We want to find the biaxial strain in the (010) plane at which ZnHgS2 (Cm) has a volume per atom of 22.03 Å³, give or take 0.03 Å³. To get there, we run Stillinger-Weber in LAMMPS. Keep in mind that the choices are -1.5, -0.75, 0, +0.75 and +1.5 %. We can't do a run at any other setting.

First try: 0 %, which gives 22.40 Å³.

So far the result is too high. The physics helps here: stretching a crystal usually gives it more volume. Following that, we pick -0.75 %, which comes out at 22.22 Å³.

If you draw a straight line through the last two points, it reaches the target near -1.54 %. So we go to -1.5 %, the closest available, and get 22.04 Å³.

That lands inside the tolerance around the target of 22.03 Å³, so we stop.

All the runs we just went through are collected below, in the order they were made.

\begin{tabular}{lr}
\hline
strain (\%) & volume per atom (Å³) \\
\hline
0 & 22.40 \\
-0.75 & 22.22 \\
-1.5 & 22.04 \\
\hline
\end{tabular}